**Finding the share of Al replaced by Sn that gives Al2Cu (I4/mcm) the wanted lattice parameter c**

At which share of Al replaced by Sn does the lattice parameter c of Al2Cu (I4/mcm) reach 5.2593 Å, within 0.0300 Å? We answer this with PET-OMat-S calculations in UPET. We pick the answer from 0, 25, 50, 75 and 100 %, because those are the only settings we can run.

At 25 %, the first calculation yields 5.1178 Å. Since the value is too low and one point gives no direction, we add a run at 50 %, which yields 5.2706 Å. This lies within the tolerance, so the search stops here after two runs. Between the runs, an interpolation puts exactly 5.2593 Å at about 48.2 %.